We search 12 crystals of space group R-3m for one with a density of 6.168 g/cm³, within 0.200 g/cm³, computing candidates one by one with optB86b-vdW in VASP. For guidance, the known mean atomic mass of every candidate is listed here.

```
candidate,mean atomic mass (u)
GeBi2Te4,143.00
ScGaN2,35.67
Bi,208.98
Ta2W3,182.68
Bi3SbSe6,122.25
ZrNbO4,41.35
ZrNbC2,52.04
Bi3SbS6,94.11
Ti4Cr2AlSn,55.14
ZrGeO4,37.98
Bi3SbTe6,151.43
GaPb,138.46
```

For crystals of space group R-3m, earlier results mostly pair a higher mean atomic mass with a higher density. Candidates are picked with this in mind.

A first run on Bi3SbSe6 yields 7.150 g/cm³. Above target, so we choose a lower mean atomic mass. Bi3SbS6 (94.11 u) gives 6.104 g/cm³. The search is therefore over: this crystal meets 6.168 g/cm³.